**Crystals of space group P3m1 and the search for a wanted mean nearest-neighbour distance**

The task is to find, among 10 crystals of space group P3m1, a crystal with a mean nearest-neighbour distance of 2.3153 Å within 0.0200 Å. We use PET-OMat-S in UPET 0.3.1 and treat the candidates one by one. The table below gives the known mean atomic mass of each candidate.

```
candidate     mean atomic mass (u)
In4CoCu3                      88.6
HgPb3S4                      118.8
CoNiSi                        48.6
TaNbCrN3                      61.3
Ga8As7N                       68.5
TbYZr2Cu4Ru4                  90.7
MnCdS2                        57.9
Cd8Te3Se4S                   101.9
Sc2AlGa3N6                    34.2
CdCuS2                        60.0
```

The choice of candidates draws on earlier results for crystals of space group P3m1: within this group, a larger mean nearest-neighbour distance mostly accompanies a higher mean atomic mass.

We begin with TaNbCrN3, which gives 2.1296 Å. The value lies below the target. We therefore choose In4CoCu3, with a higher mean atomic mass of 88.6 u, and obtain 2.6983 Å. Drawing a straight line through the two latest results, we expect the target at a mean atomic mass of roughly 70.2 u. Ga8As7N, with 68.5 u, lies nearest among the rest. It yields 2.3243 Å. The crystal therefore satisfies the condition, and the search stops here.